The share of C replaced by N at which HfC (rock salt) attains a chosen density of states near the Fermi level

We next determine the share of C replaced by N that gives HfC (rock salt) a density of states near the Fermi level of 0.158 states/eV per atom, within 0.008 states/eV per atom, through a series of PBEsol calculations in FLEUR. We used structures that had previously been relaxed with PBE. Runs are available at 0, 25, 75 and 100 % and at no other settings.

Our first calculation was done at 25 %. It yields 0.179 states/eV per atom. Since the result is too high and one run alone does not show the direction, a second run followed at 75 %. It yields 0.260 states/eV per atom. The last step went the wrong way, so the next run is on the other side, at 0 %. It gives 0.140 states/eV per atom. The target of 0.158 states/eV per atom is bracketed by the results for 0 % and 25 %, adjacent settings, but both miss the tolerance. The best available choice is 0 %, giving 0.140 states/eV per atom. Drawing a straight line between the two results, the target would be reached at about 12 %.